**Finding the right strain along [001] under uniaxial stress for a chosen volume per atom in Al2InAs3 (Imm2)**

We look for the strain along [001] under uniaxial stress that gives Al2InAs3 (Imm2) a volume per atom of 24.708 Å³, within 0.010 Å³. Each run is an r2SCAN calculation in VASP. Runs were possible at a fixed set of settings only. These were -1, 0, +1 and +2 %.

The first run is at 0 %. It gives 24.541 Å³. The current value is too low. Here the physics helps, since stretching a crystal usually gives it more volume. The next setting is therefore +1 %. It gives 24.625 Å³. Fitting a straight line to the last two runs gives about +2.0 %. So the next run is at +2 %. It gives 24.711 Å³. That meets the target of 24.708 Å³, so the search is over.